### Screening crystals that contain potassium by maximum zone-centre phonon frequency without LO shift

The aim is to find, among 12 crystals that contain potassium, one with a maximum zone-centre phonon frequency without LO shift of 374 cm⁻¹, give or take 20 cm⁻¹. Candidates are calculated one by one with MACE-MPA-0 in MACE. From previous calculations, the bulk modulus of every candidate is known. The table lists them.

```
candidate,structure,bulk modulus (GPa)
K2TaBiO6,Fm-3m,120.8
K5Sr2As3,I4/mmm,18.1
KLaHf2Se6,P4/mmm,58.1
K6TaNbSe16,C2,14.8
KAsO2,R-3m,79.5
KBaHfNbO6,F-43m,161.8
KBaNbSnO6,F-43m,138.4
KNa2AgO2,I4mm,33.9
KFe2S6,Fd-3m,48.6
KSn2BiO6,Fm-3m,162.6
KLaNb2O6,P4/mmm,176.1
KLaCrO4,I4mm,95.1
```

For crystals that contain potassium, earlier data suggest the bulk modulus and the maximum zone-centre phonon frequency without LO shift mostly rise together: a higher bulk modulus usually means a higher maximum zone-centre phonon frequency without LO shift. This steers the search.

1. Candidate one is KBaNbSnO6, and it gives 757 cm⁻¹.
2. The result is above the target. Moving to a lower bulk modulus, we try KFe2S6 (48.6 GPa), which gives 359 cm⁻¹.

That matches 374 cm⁻¹ closely enough, so this crystal is the one.